### Finding the pressure at which TaN (rock salt) reaches a wanted Fermi velocity

For TaN (rock salt), we ask which pressure gives a Fermi velocity of 12.30 ×10⁵ m/s, with a tolerance of 0.01 ×10⁵ m/s, and answer it with HSE06 runs in the unnamed code. Runs can be performed at 0, 2.5, 5 and 7.5 GPa, but not at any intermediate setting.

Our first run is at 0 GPa and gives 12.06 ×10⁵ m/s. The first run used an end setting of the range and gave a value that is too low, so only settings on one side remain. We therefore continue with 2.5 GPa, which gives 12.14 ×10⁵ m/s.

The last two runs suggest, on a straight line, a setting of about 7.5 GPa. We use 7.5 GPa and get 12.29 ×10⁵ m/s. This matches the target of 12.30 ×10⁵ m/s within the tolerance, so the search ends.